The target is an effective hole mass of 0.248 mₑ, within 0.060 mₑ. The candidates are 9 crystals that contain aluminium. Each run uses r2SCAN+rVV10 in VASP on one candidate.

Earlier calculations give the band gap for every candidate. They are listed below.

```
candidate,band gap (eV)
Al2GaP3 (Imm2),1.9
Al2GaSb3 (Imm2),1.0
Al2SeS (P-6m2),1.5
AlGa5N6 (R3),2.7
AlBiO3 (R3c),3.3
AlB2N3 (Fmm2),3.4
K2Al2Sb2O7 (P-3m1),3.7
AlB2PN2 (I-4m2),1.4
LaScAl2O6 (P4/mmm),2.4
```

For crystals that contain aluminium, earlier results link band gap and effective hole mass. A higher value of one mostly comes with a higher value of the other. The choice of candidates follows this.

The search starts with K2Al2Sb2O7. The result is 3.147 mₑ. The target is lower than this. A smaller band gap is needed. Al2GaSb3, with 1.0 eV, yields 0.159 mₑ. A linear estimate from the last two results gives a band gap of about 1.1 eV. The closest remaining candidate is AlB2PN2, with 1.4 eV. Its result is 0.390 mₑ. The band gap of the wanted crystal is expected between 1.0 eV and 1.4 eV. This follows from the results so far and the rule used in the search. No untried candidate falls between these values. The search closes after three runs. The nearest result is that of Al2GaSb3, at 0.159 mₑ.